We determine the strain along [0001] under uniaxial stress at which CoSe (NiAs type) has a density of 7.84 g/cm³. The tolerance is 0.01 g/cm³. Calculations use PET-OMat-S as implemented in UPET. Calculations are available only at -3.6, -2.4, -1.2 and 0 %.

We begin with 0 %, which gives 7.77 g/cm³.

The current result is too low. It is known that stretching a crystal usually lowers its density. This points to −2.4 %, which yields 7.84 g/cm³.

The target, 7.84 g/cm³, is thus met within the tolerance. In total the search took two runs.